# A search over the thickness of a film with (010) faces for a chosen density of states near the Fermi level of WP2 (Cmc2_1)

For WP2 (Cmc2_1), the goal is a density of states near the Fermi level of 0.379 states/eV per atom within 0.020 states/eV per atom, and PW91 calculations in VASP are used to find the thickness of a film with (010) faces that achieves it. The calculations start from structures that had already been relaxed with PBE. Because the runs could be performed only at 5.6, 11.2, 16.8 and 22.4 Å, the search for the wanted value is restricted to these settings.

At 16.8 Å, the initial run gives 0.322 states/eV per atom.

Since the value is too low and one point gives no direction, we try 22.4 Å next, which yields 0.286 states/eV per atom.

The last step went the wrong way, so the next run is at 11.2 Å, on the other side. It gives 0.372 states/eV per atom.

That is close enough to the target of 0.379 states/eV per atom, and the search is complete after three runs.